For Pd2TeSe (P-6m2), the pressure is sought at which the volume per atom equals 22.731 Å³ to within 0.040 Å³. The runs use PBEsol in VASP. Calculations can be done at 0, 1, 2 and 3 GPa and at no other setting.

The first run, at 0 GPa, gives 23.329 Å³.

It is known that pressure lowers the volume per atom. With the current value too high, the search continues at 1 GPa, which yields 23.025 Å³.

A straight line through the last two runs reaches the target at about 2.0 GPa. The nearest setting available is 2 GPa, which gives 22.737 Å³.

With this value the target of 22.731 Å³ is met, and no further run is needed.